Among 11 crystals that contain gallium, we search for one with a band gap of 1.60 eV, within 0.10 eV. Candidates are calculated one at a time with HSE06 in PySCF. All structures had been relaxed with PBE before these calculations.

The mean atomic mass of each candidate is already known:

```
candidate           mean atomic mass (u)
GaAlAs2 (P-4m2)                       62
Ga2BAs3 (P3m1)                        63
Al2GaSb2As (P3m1)                     74
ScAlGaInN4 (Pm)                       39
AlGaIn2Sb4 (P-4m2)                   102
ScGaCu2O4 (P-3m1)                     38
Ga3As2P (P3m1)                        65
GaInSbAs (P3m1)                       95
GaAl3N4 (Pmm2)                        26
AlGa2Sb3 (P3m1)                       89
AlGa2As3 (P3m1)                       65
```

Earlier results for crystals that contain gallium show that those with a higher mean atomic mass mostly have a smaller band gap, which guides the choice. We start with AlGaIn2Sb4, which gives 0.38 eV. This is too low, so a crystal with a lower mean atomic mass is next: Al2GaSb2As, at 74 u. It gives 0.65 eV. The result is too low. Next is GaAlAs2, whose mean atomic mass is lower (62 u), giving 1.52 eV. This lies within tolerance, so this crystal is the one sought.